## Picking a crystal by its effective hole mass from among crystals of space group P-4m2

The task: find among 12 crystals of space group P-4m2 one whose effective hole mass is 0.6 mₑ, within 0.1 mₑ. I worked through the candidates one at a time with PBE in GPAW. All structures were first relaxed with PBEsol, and the calculations start from those. Here is the minimum direct gap of each candidate, as found in earlier calculations.

```json
[
  {"candidate": "ScAlP2", "minimum direct gap (eV)": 1.350},
  {"candidate": "Rb2Ge2Br3Cl3", "minimum direct gap (eV)": 0.423},
  {"candidate": "Cs2Pb2I3Cl3", "minimum direct gap (eV)": 1.500},
  {"candidate": "ScNbO4", "minimum direct gap (eV)": 2.214},
  {"candidate": "AlInP2", "minimum direct gap (eV)": 1.763},
  {"candidate": "RbTiCuN2", "minimum direct gap (eV)": 1.249},
  {"candidate": "Cs2Ge2I3Cl3", "minimum direct gap (eV)": 0.411},
  {"candidate": "HfSnO4", "minimum direct gap (eV)": 2.145},
  {"candidate": "ScAlN2", "minimum direct gap (eV)": 2.917},
  {"candidate": "InBN2", "minimum direct gap (eV)": 0.882},
  {"candidate": "GaInN2", "minimum direct gap (eV)": 0.423},
  {"candidate": "ScAlAs2", "minimum direct gap (eV)": 1.289}
]
```

Earlier results for crystals of space group P-4m2 show that those with a larger minimum direct gap mostly have a larger effective hole mass, and I used this to guide my choice.

First up is HfSnO4, with an effective hole mass of 1.7 mₑ.

That is too high, so next comes a crystal with a smaller minimum direct gap: InBN2, with 0.882 eV. It gives 0.3 mₑ.

The linear estimate from the last two results is a minimum direct gap of about 1.153 eV. RbTiCuN2, with 1.249 eV, is nearest among those left and gives 1.4 mₑ.

After three runs, the search ends without a match. Going by the results so far and the rule I used to steer the search, the crystal I was after should have a minimum direct gap between 0.882 eV and 1.249 eV. Yet none of the candidates I had not tried falls in that range. The closest I came was InBN2, at 0.3 mₑ.